The question is which of 11 crystals that contain yttrium has a maximum zone-centre phonon frequency without LO shift of 157 cm⁻¹, within 20 cm⁻¹. We calculate the maximum zone-centre phonon frequency without LO shift with PET-MAD-S 1.6 in UPET, one candidate at a time.

Earlier calculations already give the bulk modulus for every candidate. These values are collected here.

| candidate | bulk modulus (GPa) |
|---|---|
| YPd3Ge (P4mm) | 115.9 |
| LuYZnOs (F-43m) | 96.8 |
| YScInN3 (I4mm) | 176.1 |
| YSc2InN4 (R3m) | 176.2 |
| Y4GaN5 (R-3m) | 157.8 |
| YSc2N3 (P-3m1) | 171.6 |
| Y3MgN (Pm-3m) | 73.8 |
| Y2Sc2Al3N7 (R-3m) | 196.9 |
| YTe (rock salt) | 61.2 |
| YSc3Al2N6 (Cm) | 157.9 |
| YSc4InN6 (C2/m) | 181.7 |

Within crystals that contain yttrium, earlier results link a higher bulk modulus to a higher maximum zone-centre phonon frequency without LO shift in most cases. This relation shapes the choice of candidates.

For the first candidate, YSc2InN4, the result is 638 cm⁻¹. Too high. We therefore moved to a lower bulk modulus and took Y3MgN, with 73.8 GPa. It yields 337 cm⁻¹. That is too high, so the next candidate should have a lower bulk modulus. We chose YTe, whose bulk modulus is 61.2 GPa, and it gives 169 cm⁻¹. This crystal meets the target within the tolerance, so no further candidates were needed after three runs.